Using LDA in VASP, we look for the pressure that brings the minimum direct gap of CaGeH2O4 (I-42d) to 4.476 eV, within 0.010 eV. Now, runs can be done at 0, 3, 6 and 9 GPa, but not at any other setting.

Beginning at 0 GPa, the result is 4.216 eV. An extreme setting was tried first, and its value is too low. The search therefore moves to the remaining side, starting with 3 GPa, which yields 4.311 eV. A straight line through the last two runs reaches the target at about 8.2 GPa. The nearest setting we can use is 9 GPa, and it gives 4.479 eV. This lands close enough to 4.476 eV, so we are done after three runs.